For TaNi6W (P-6m2), which biaxial strain in the (0001) plane gives a density of states near the Fermi level of 0.51 states/eV per atom, to within 0.01 states/eV per atom? Calculations with PBEsol, run in VASP, will tell us. The runs are restricted to -2.4, -1.6, -0.8 and 0 %, and no other settings can be used.

We start at 0 %, which gives 0.62 states/eV per atom. At the extreme setting the value is too high. With no setting further out to try, the search has to continue on the opposite side, and −1.6 % is the next candidate. Its result is 0.51 states/eV per atom. As this falls within the tolerance, we stop the search, having made two runs in total.